**Finding a crystal with a chosen formation energy among crystals that contain calcium**

Consider 12 crystals that contain calcium. Using PBEsol in VASP, we calculate the formation energy candidate by candidate until one reaches -0.97 eV/atom within 0.10 eV/atom.

For each candidate, the volume per atom has been calculated before, and we gather these values in the table below.

| candidate | volume per atom (Å³) |
|---|---|
| Ca3Zr3In2C2 (P-4m2) | 20.90 |
| CaZnO2 (P-4m2) | 12.98 |
| CaZrTiPbO6 (Pm) | 13.32 |
| SrCaO2 (Pnma) | 15.56 |
| CaZn2CdO4 (Pm) | 13.62 |
| Ca2CeWS6 (P4/mmm) | 24.30 |
| K2CaH4 (I4/mmm) | 19.06 |
| Sr2CaWO6 (I4/m) | 13.72 |
| Ca2GaIn (Amm2) | 26.81 |
| CaZrHfPbO6 (I-4) | 13.29 |
| Sr3Ca3Au2Hg2 (Amm2) | 30.43 |
| SrCaPd4P4 (Cmmm) | 16.75 |

Among crystals that contain calcium, earlier results show that a larger volume per atom mostly goes with a higher formation energy. This trend helps us decide which candidate to try next.

The search opens with SrCaO2, whose formation energy is -2.84 eV/atom. The value lies below the target, so the next candidate should have a larger volume per atom. We take Ca2GaIn, with 26.81 Å³, and obtain -0.47 eV/atom. Joining the last two results by a straight line, we expect the target near a volume per atom of 24.44 Å³. The closest remaining candidate is Ca2CeWS6, at 24.30 Å³, which yields -1.05 eV/atom. This crystal is therefore the one we were looking for.